This entry records a search among 8 crystals of three elements for one with a minimum direct gap of 2.30 eV, within 0.06 eV. Candidates are calculated one after another with PBEsol, using GPAW.

For reference, the table below lists the formation energy of every candidate from previous calculations.

```
candidate,structure,formation energy (eV/atom)
KLiGe2,Imm2,0.16
Mg5Cd3S8,P222,-1.13
Y2AsN,P3m1,-1.12
RbScH4,I-4m2,-0.15
MgZn2S3,Imm2,-1.02
RbAgO,P4/nmm,-0.23
Si2SnO6,C222,-2.27
YNiSb,half-Heusler,-0.96
```

Earlier results for crystals of three elements show that those with a higher formation energy mostly have a smaller minimum direct gap, which guides the choice of candidate.

Si2SnO6 is tried first and gives 3.29 eV.

Too high, so Mg5Cd3S8 is chosen next for its higher formation energy of -1.13 eV/atom. Its result is 2.28 eV.

This is the crystal being sought, so the search ends here.